**Search for a target Fermi velocity among crystals of three elements**

The Fermi velocity of 9 crystals of three elements is calculated one candidate at a time, with PBE in CP2K, until one comes within 0.20 ×10⁵ m/s of 3.62 ×10⁵ m/s. The structures used here had been relaxed previously with a separate method, r2SCAN.

The candidates and their known mean atomic mass are listed below.

```json
[
  {"candidate": "GaAgTe2", "structure": "R-3m", "mean atomic mass (u)": 108.2},
  {"candidate": "TaNbC2", "structure": "P-6m2", "mean atomic mass (u)": 74.5},
  {"candidate": "TaNbC2", "structure": "P4/mmm", "mean atomic mass (u)": 74.5},
  {"candidate": "TiVC", "structure": "R3m", "mean atomic mass (u)": 36.9},
  {"candidate": "ZrTaB2", "structure": "P4/mmm", "mean atomic mass (u)": 73.4},
  {"candidate": "MoGeC2", "structure": "R3m", "mean atomic mass (u)": 48.2},
  {"candidate": "VWC2", "structure": "P-4m2", "mean atomic mass (u)": 64.7},
  {"candidate": "MoSiC2", "structure": "R3m", "mean atomic mass (u)": 37.0},
  {"candidate": "TiTaMo2", "structure": "Heusler", "mean atomic mass (u)": 105.2}
]
```

Earlier results for crystals of three elements show that a higher mean atomic mass mostly goes with a higher Fermi velocity. This tendency guided the choice of candidates.

Starting with MoSiC2, the calculated value is 3.06 ×10⁵ m/s.

The value falls short of the target. The next candidate therefore has a higher mean atomic mass: MoGeC2, at 48.2 u, which gives 3.13 ×10⁵ m/s.

This result is too low, so a crystal with a higher mean atomic mass is taken next: ZrTaB2, with 73.4 u. It gives 7.63 ×10⁵ m/s.

The value exceeds the target. The next candidate therefore has a lower mean atomic mass: VWC2, at 64.7 u, which gives 3.65 ×10⁵ m/s.

The search concludes with VWC2, whose value of 3.65 ×10⁵ m/s meets the target after four runs.